**The Young's modulus as a criterion for choosing among crystals of space group Amm2**

There are 10 crystals of space group Amm2 to choose from. We look for one with a Young's modulus of 90 GPa, within 10 GPa, calculating one candidate at a time with MACE-MPA-0 in MACE. Earlier calculations give the volume per atom of every candidate. These values are collected in the following table.

| candidate | volume per atom (Å³) |
|---|---|
| Nb2Co5Ir | 12.75 |
| WMoSi2Ge2 | 14.41 |
| Li4Co3MoP4 | 14.06 |
| Ta2NbN3 | 10.89 |
| TaW2CN2 | 10.30 |
| Al3BP3N | 15.46 |
| TiWMoSi3 | 14.20 |
| TiTaNb2Ru4 | 15.77 |
| Co3Pd2PtSi3 | 12.61 |
| Sc3Zr3FeTe2 | 21.48 |

Among crystals of space group Amm2, a larger volume per atom has in earlier results mostly gone together with a lower Young's modulus. The search draws on this tendency.

1. Starting with TaW2CN2, we obtain 429 GPa.
2. Too high a result points to a crystal with a larger volume per atom. The choice is TiTaNb2Ru4, with 15.77 Å³. It yields 207 GPa.
3. The next candidate, Sc3Zr3FeTe2, has a larger volume per atom of 21.48 Å³, since the last result was too high. It gives 94 GPa.

This meets the target of 90 GPa within the tolerance. The crystal sought has been found after three runs.